**Finding a crystal with a specified mean nearest-neighbour distance among crystals that contain bromine**

The question is which of 11 crystals that contain bromine has a mean nearest-neighbour distance of 3.0794 Å, within 0.0300 Å. The mean nearest-neighbour distance is calculated for one candidate at a time with PBE in VASP. The known values of mean atomic mass for all candidates are given in the following table.

| candidate | structure | mean atomic mass (u) |
|---|---|---|
| Sr4H4Br3Cl | I4mm | 52 |
| Na3LiBrCl3 | Imm2 | 33 |
| WMoBr2N2 | P-6m2 | 78 |
| CsGeBr3 | I4/mcm | 89 |
| MoTeBr | F-43m | 101 |
| La3CoBr3 | Pm-3m | 102 |
| K2SeBr6 | I4/mmm | 71 |
| CsRbK2Br2N2O16 | C222 | 31 |
| Cs3Bi2Br9 | P-3m1 | 110 |
| Na4PBr2N | P3m1 | 37 |
| NaAuBr3 | C2/m | 92 |

Since earlier results for crystals that contain bromine show that a larger mean nearest-neighbour distance is mostly found together with a higher mean atomic mass, the candidates were chosen accordingly. CsRbK2Br2N2O16 was calculated first and gives 1.7610 Å. As the result is below the target, Cs3Bi2Br9 was chosen next for its higher mean atomic mass (110 u). This gives 3.0962 Å. This crystal is thus the one that was sought, found after two runs.